# Locating the biaxial strain in the (001) plane at which AlCo (CsCl type) attains a given density

For AlCo (CsCl type), the question is which biaxial strain in the (001) plane brings the density to 6.040 g/cm³, within 0.010 g/cm³. This is answered by calculations with PBE in VASP 6.6.1. Runs are limited to -1.6, -0.8, 0, +0.8 and +1.6 %, and no intermediate settings are available.

Starting at -0.8 %, we obtain 6.206 g/cm³. So far the value is too high. It is known that stretching a crystal usually lowers its density. The search therefore moves to +0.8 %, which gives 6.100 g/cm³.

Drawing a straight line through the two most recent points gives about +1.71 % for the target. The closest setting we can use is +1.6 %, and it yields 6.038 g/cm³. With this, the target of 6.040 g/cm³ is met within the tolerance, and the search stops here.